In this example, the question is at which pressure the density of BaTiO3 (cubic perovskite) reaches 6.250 g/cm³, within 0.010 g/cm³. To answer it, we run calculations with rigid-ion Morse in LAMMPS. In this tutorial, the only settings we can run are 0, 2, 4 and 6 GPa.

Our first try is at 2 GPa, and it gives 6.112 g/cm³.
So far the value is too low. Since pressure raises the density, the next setting should lie on the side this points to, so we try 4 GPa. It gives 6.181 g/cm³.
A straight line through the last two runs reaches the target at about 6.0 GPa. The nearest available setting is 6 GPa, which gives 6.248 g/cm³.
That is within the tolerance of the target, so the search is finished.